**Matching a set value of formation energy in a screen of crystals of space group Cm**

Among 15 crystals of space group Cm, one with a formation energy of −0.424 eV/atom, within 0.100 eV/atom, was sought. The formation energy was calculated for one candidate at a time with SevenNet 0.13.0 at the SevenNet-l3i5 level.

The mean nearest-neighbour distance of each candidate is known from earlier calculations and is listed below.

```
candidate     mean nearest-neighbour distance (Å)
Rb3KTa4O12                                 2.0966
Hf2Si2SO7                                  1.7500
Al4As3P                                    2.4308
La2LuScO6                                  2.1795
CoCu                                       2.4580
GaIn5Sb2As3P                               2.6265
ZnNiAgPd                                   2.6839
MgBe3O4                                    1.6798
Ga5As2PN2                                  2.1312
Si7Ge3                                     2.3849
GaPN2O                                     1.6586
Y4AlGaN6                                   2.0766
Pt3Te4Se2                                  2.6240
Al2In4P3N3                                 2.1437
MgCd2Hg3O6                                 2.1593
```

For crystals of space group Cm, it was found earlier that the formation energy is mostly higher where the mean nearest-neighbour distance is larger. This trend is used in selecting candidates.

For La2LuScO6, calculated first, the result was −3.476 eV/atom. Since the last result was too low, a candidate with a larger mean nearest-neighbour distance was taken. For ZnNiAgPd (2.6839 Å), −0.084 eV/atom was obtained. Drawing a straight line through the previous two results pointed to a mean nearest-neighbour distance of about 2.6333 Å. Among those left, GaIn5Sb2As3P (2.6265 Å) was closest. Its result was −0.206 eV/atom. A result above the target was obtained, so Pt3Te4Se2 was selected, having a smaller mean nearest-neighbour distance of 2.6240 Å. The calculation gave −0.406 eV/atom. This crystal meets the tolerance and is recorded as the result of the search, which required four runs.